### Search for a given band gap among sheets that contain indium

Which of 9 sheets that contain indium has a band gap of 2.022 eV, within a tolerance of 0.060 eV? To answer this, the band gap is computed for each candidate in turn with PBEsol in GPAW 26.7.0.

For each candidate the mean nearest-neighbour distance is known from prior calculations, as set out below.

<table>
<tr><th>candidate</th><th>mean nearest-neighbour distance (Å)</th></tr>
<tr><td>Al4In2Te3Se3</td><td>2.5444</td></tr>
<tr><td>In6Te2Se3S</td><td>2.6321</td></tr>
<tr><td>In4Te2SeS</td><td>2.6840</td></tr>
<tr><td>Ga2InSb3Te3Se6</td><td>2.7594</td></tr>
<tr><td>In2Bi2Te5Se</td><td>2.9215</td></tr>
<tr><td>In4Se5S</td><td>2.6759</td></tr>
<tr><td>In4Te3S3</td><td>2.6510</td></tr>
<tr><td>Al4In2TeSe3S2</td><td>2.4306</td></tr>
<tr><td>Al5Ga4In3Te2Se10</td><td>2.4946</td></tr>
</table>

In sheets that contain indium, a larger mean nearest-neighbour distance has usually been associated with a smaller band gap. This observation, limited to sheets that contain indium, guides the order in which candidates are examined.

For Al5Ga4In3Te2Se10, the first candidate, the band gap is found to be 1.665 eV.

This result is too low, so a crystal with a smaller mean nearest-neighbour distance is taken next: Al4In2TeSe3S2, whose mean nearest-neighbour distance is 2.4306 Å. It gives 2.022 eV.

This crystal is therefore the one sought, and the search concludes.